# A step-by-step search among crystals of space group P2_1/m that contain nitrogen for a target formation energy

Our task is to find a crystal. It should have a formation energy of -1.819 eV/atom, within 0.050 eV/atom. The candidates are 15 crystals of space group P2_1/m that contain nitrogen, and we calculate them one by one with PBE in VASP.

Earlier calculations give the mean nearest-neighbour distance of each candidate. The table below lists these values.

| candidate | mean nearest-neighbour distance (Å) |
|---|---|
| BaTeCNCl | 2.0844 |
| Si2GeN4 | 1.7569 |
| Sc3AlN4 | 2.1790 |
| HfTi2N3 | 2.1359 |
| Ge2SiN4 | 1.7880 |
| KH2N | 1.4727 |
| ScAlInN3 | 2.1574 |
| BaCNClO | 1.9229 |
| ZrHfNbN3 | 2.2185 |
| Ti3CN2 | 2.1232 |
| YSc2N3 | 2.2699 |
| Hf2GeN4 | 1.9563 |
| ZrSi2N4 | 1.7900 |
| ZrHfTaN3 | 2.2254 |
| Ge2SnN4 | 1.8806 |

Here is a useful pattern from earlier results. Among crystals of space group P2_1/m that contain nitrogen, the formation energy is mostly lower when the mean nearest-neighbour distance is larger. This guides the search.

Let us begin with ZrSi2N4. Its formation energy is -1.097 eV/atom.

The value lies above the target. The next candidate should have a larger mean nearest-neighbour distance. BaTeCNCl has 2.0844 Å, and it gives -0.944 eV/atom.

The result for BaTeCNCl is a surprise. It lies further from the target, although the mean nearest-neighbour distance suggested otherwise. The mean nearest-neighbour distance is not the only factor. The search continues. We need a lower value and turn to YSc2N3, with a larger mean nearest-neighbour distance of 2.2699 Å. It returns -1.809 eV/atom.

That is a match. The crystal meets the target of -1.819 eV/atom, and the search ends after three runs.